### Finding the share of Si replaced by Zr that gives SiS2 (CdI2 type) the volume per atom I want

Which share of Si replaced by Zr brings the volume per atom of SiS2 (CdI2 type) to 21.7 Å³, within 0.2 Å³, can be answered with r2SCAN+D3(BJ) calculations in VASP 6.6.1, and that is what was done here. The choice is restricted to 0, 25, 50, 75 and 100 %, since those are the only settings at which runs can be made.

The first run, at 25 %, gives 19.3 Å³. That is lower than wanted. To find out in which direction to move, a second run was done at 50 %, with the result 20.5 Å³.

Following a linear estimate based on the last two runs, the target lies near 75 %. The nearest available choice, 75 %, gives 21.6 Å³. That falls within the tolerance, so no further runs are needed.